**Finding a wanted density among crystals of space group P6_3/mmc**

We search 10 crystals of space group P6_3/mmc for a density of 2.8 g/cm³, within 0.2 g/cm³. Each candidate is calculated in turn with CHGNet 0.3.0+D3(BJ) in the chgnet package. The candidates and their known mean atomic mass are listed here.

```
candidate,mean atomic mass (u)
GeO2,35
K3P,37
SiO2,20
SnO2,50
InS,73
BaCuSb,108
TiO2,27
MoS2,53
WS2,83
YAuO2,79
```

For crystals of space group P6_3/mmc, a higher mean atomic mass mostly goes with a higher density. The choice of candidate follows this.

The search begins with SiO2. The calculated density is 1.9 g/cm³. Too low. Next is GeO2, whose mean atomic mass is higher at 35 u. The result is 2.8 g/cm³. This is the crystal sought. The search ends after two runs.